One at a time, 13 crystals that contain lithium are calculated with LDA in GPAW until one shows a band gap of 1.5 eV, within 0.2 eV. The structures used here had been relaxed beforehand with PBEsol.

Already known for each candidate is the mean atomic mass, given in the following table.

| candidate | mean atomic mass (u) |
|---|---|
| KLiNb2O6 (R3) | 32.78 |
| LiAlO2 (Pna2_1) | 16.48 |
| LiMg2Pt (Heusler) | 62.66 |
| LiPbAs (P4_2/mmc) | 96.35 |
| KLiMgTe2 (I-4m2) | 65.11 |
| KLiNb2O6 (C2) | 32.78 |
| KLiTa2O6 (C2) | 50.39 |
| LiSiBS4 (I-4) | 24.87 |
| CaLiSn2 (F-43m) | 71.11 |
| Li2InSbSe4 (I-4m2) | 70.79 |
| Li2ZrO3 (C2/c) | 25.52 |
| Li5In4 (P-3m1) | 54.89 |
| LiSiBSe4 (I-4) | 51.67 |

Among crystals that contain lithium, a higher mean atomic mass has mostly gone with a smaller band gap in earlier results, and this guides the search. First comes LiPbAs, with a band gap of 0.0 eV. With the result below the target, CaLiSn2 is chosen for its lower mean atomic mass of 71.11 u. It gives 0.0 eV. Since the result is too low, the next candidate has a lower mean atomic mass. This is LiSiBSe4, at 51.67 u, and it gives 2.7 eV. Taking a straight line through the last two results, a mean atomic mass of about 60.31 u should meet the target. This makes LiMg2Pt, at 62.66 u, the next choice, and it gives 0.0 eV. Linear estimation from the last two results suggests a mean atomic mass of about 56.55 u. Nearest among those left is Li5In4, with 54.89 u, which gives 0.0 eV. Taken together, the results so far and the rule guiding the search place the sought crystal at a mean atomic mass between 51.67 u and 54.89 u. None of the candidates not yet computed falls in that range, so the search closes after five runs without a match. The nearest value came from LiSiBSe4, at 2.7 eV.